The band gap of BaTiO3 (cubic perovskite) as a function of isotropic strain

Using the unnamed code with PBE, we search for the isotropic strain giving BaTiO3 (cubic perovskite) a band gap of 1.94 eV, within 0.01 eV. The available settings are -3, -2.4, -1.8, -1.2, -0.6 and 0 %, and runs are limited to these.

First, at −0.6 %: 1.82 eV. The value is below the target. With only one point, the direction is unclear, so we try −1.8 % and get 1.90 eV.

From a straight line through the two latest results, the target should lie near −2.40 %. The closest setting, −2.4 %, gives 1.94 eV. This lies within the tolerance of the target, so the search ends after three runs.